### Selecting crystals of space group P6_3/mmc by mean nearest-neighbour distance

This entry searches 11 crystals of space group P6_3/mmc for a mean nearest-neighbour distance of 2.1279 Å within 0.0300 Å. Each candidate is calculated in turn with MS0 in VASP. For every candidate the mean atomic mass is available beforehand:

```
candidate  mean atomic mass (u)
LiNbO2                     33.0
ScAuO2                     68.5
LiScO2                     21.0
Si                         28.1
CaCuSb                     75.1
CaCuAs                     59.5
Hf2GaC                    109.7
RbScO2                     40.6
NbRu3                      99.0
CaCuP                      44.9
AlAgS2                     49.7
```

In earlier results for crystals of space group P6_3/mmc, those whose mean atomic mass is higher mostly have a larger mean nearest-neighbour distance. The selection follows this rule, restricted to crystals of space group P6_3/mmc.

The first candidate is LiScO2, with a mean nearest-neighbour distance of 1.8404 Å. This is too low, so a crystal with a higher mean atomic mass is next: AlAgS2, with 49.7 u. It gives 2.3661 Å. A straight line through the last two results puts the target at a mean atomic mass of about 36.7 u. LiNbO2 comes nearest among those left (33.0 u) and gives 2.1107 Å. The value lies within the tolerance, so this crystal is the answer to the search.